Calculations with MS2 in GPAW serve to find the number of layers at which the minimum direct gap of GaSe (P6_3/mmc) equals 1.69 eV within 0.05 eV. Before these calculations, the structures were relaxed with PBE+D3(BJ). Calculations are available only at 1, 2, 3 and 4 layers.

The first run, at 4 layers, gives 1.58 eV.

The first run, at the extreme end of the available settings, gives a value below the target, so only the settings on one side remain. The next is 2 layers, which gives 1.98 eV.

Since the target falls between the results at 2 layers and 4 layers, the next run is at 3 layers, which gives 1.72 eV.

The search thus ends after three runs, the target of 1.69 eV being met within the tolerance.

The runs described above are listed below in the order in which they were made.

| layers | minimum direct gap (eV) |
|---|---|
| 4 | 1.58 |
| 2 | 1.98 |
| 3 | 1.72 |